## Choice of pressure for a required volume per atom in Ni6Pt2Si7Ge (Pm)

For Ni6Pt2Si7Ge (Pm), which pressure gives a volume per atom of 12.10 Å³ within 0.05 Å³? Calculations with PET-OMAD-S in UPET answer this. Results can be obtained only for 0, 5, 10 and 15 GPa.

We begin at 0 GPa and get 12.77 Å³. It is known that pressure lowers the volume per atom. The value is too high, so 5 GPa is the next setting. It gives 12.43 Å³. A linear estimate puts the target near 9.9 GPa. The run at 10 GPa, the nearest available, gives 12.13 Å³. The result is close enough to 12.10 Å³. The search ends here, after three runs.